Using UPET with PET-OMAD-S, the density is calculated for one of 12 crystals that contain selenium after another, until one comes within 0.10 g/cm³ of 4.58 g/cm³. The table below gives the known mean atomic mass for each candidate.

| candidate | structure | mean atomic mass (u) |
|---|---|---|
| ZnAu2SnSe4 | Aem2 | 111.74 |
| Hg4PbSe2S3 | I4mm | 126.37 |
| Sc2GeSe4 | I-4m2 | 68.35 |
| ZnHgTeSe | P3m1 | 118.14 |
| Li2Bi2Se3S | Imm2 | 87.60 |
| Ga2In2TeSe3 | Fmm2 | 91.70 |
| Zn4CdSeS4 | R3m | 58.11 |
| Zn3Be2Se2S3 | R3m | 46.83 |
| Zn4SnTe4Se | R3m | 96.96 |
| LiZnPTe3Se | P1 | 80.72 |
| V2Se5 | I4/mmm | 70.96 |
| MgCd2Se2S | Imm2 | 73.19 |

For crystals that contain selenium, earlier results point to a simple pattern: the mean atomic mass and the density tend to rise together. A higher mean atomic mass mostly means a higher density, and the choice follows from that.

A first calculation for Sc2GeSe4 yields a density of 5.00 g/cm³.

Too high. Moving to a lower mean atomic mass, the next choice is Zn4CdSeS4 (58.11 u), which yields 4.63 g/cm³.

This crystal is within the tolerance, and the search is complete.